This section searches 10 crystals that contain iridium for a density of states near the Fermi level of 1.27 states/eV per atom, with a tolerance of 0.04 states/eV per atom. The density of states near the Fermi level of each candidate is computed in turn with VASP at the PBE level.

The table below lists the mean nearest-neighbour distance of each candidate, taken from earlier calculations.

<table>
<tr><th>candidate</th><th>structure</th><th>mean nearest-neighbour distance (Å)</th></tr>
<tr><td>HfIrSi2</td><td>Pmn2_1</td><td>2.551</td></tr>
<tr><td>Pd3IrSi4</td><td>P4mm</td><td>2.461</td></tr>
<tr><td>La2CuIrSb4</td><td>P-4m2</td><td>2.963</td></tr>
<tr><td>AlCuIr</td><td>Fmmm</td><td>2.521</td></tr>
<tr><td>Pt2Ir</td><td>Immm</td><td>2.757</td></tr>
<tr><td>IrTe2</td><td>C2/m</td><td>2.657</td></tr>
<tr><td>CuAgIrMo</td><td>P3m1</td><td>2.696</td></tr>
<tr><td>NiPdIr2Si4</td><td>Pm</td><td>2.395</td></tr>
<tr><td>Al5Co2Ir3</td><td>C2/m</td><td>2.524</td></tr>
<tr><td>PtIr3</td><td>Cmmm</td><td>2.749</td></tr>
</table>

For crystals that contain iridium, earlier results indicate that the density of states near the Fermi level is mostly higher when the mean nearest-neighbour distance is larger. This rule guided the next choice. The first candidate is Pt2Ir, with a density of states near the Fermi level of 1.74 states/eV per atom. The value exceeds the target. Next is HfIrSi2, whose mean nearest-neighbour distance is smaller, at 2.551 Å. The result is 0.40 states/eV per atom. From the last two results, a linear estimate gives roughly 2.685 Å for the mean nearest-neighbour distance. The candidate left that comes nearest is CuAgIrMo (2.696 Å). It gives 0.49 states/eV per atom. Because the result is too low, PtIr3 is calculated next, as its mean nearest-neighbour distance of 2.749 Å is larger. It gives 1.26 states/eV per atom. This is the crystal being searched for, and the search ends after four runs.